I search 8 crystals that contain magnesium for an effective hole mass of 2.17 mₑ, within 0.08 mₑ, calculating each candidate in turn with RPBE in GPAW 26.7.0. The geometries come from a prior relaxation carried out with PBEsol. I list below the known band gap of the candidates, as obtained in earlier calculations.

\begin{tabular}{lrr}
\hline
candidate & structure & band gap (eV) \\
\hline
Mg4Hf2SiGeN8 & P1 & 2.82 \\
MgPb2SeS2 & P-3m1 & 0.41 \\
Mg2ZnCdO4 & P3m1 & 1.12 \\
Mg2Pb4TeSe4S & Amm2 & 0.69 \\
MgTa2O6 & P-42\_1m & 3.28 \\
MgZnSe2 & R3m & 1.85 \\
MgCd4O5 & I-4 & 0.41 \\
MgS & rock salt & 2.96 \\
\hline
\end{tabular}

For crystals that contain magnesium, earlier results link a larger band gap to a larger effective hole mass in most cases. I pick candidates with this in mind.

For Mg2Pb4TeSe4S, the first candidate, the effective hole mass comes out as 0.19 mₑ.

Since this falls short, the next candidate should have a larger band gap. I choose MgTa2O6, at 3.28 eV, and get 2.20 mₑ.

This is the crystal I was looking for, so the search ends here.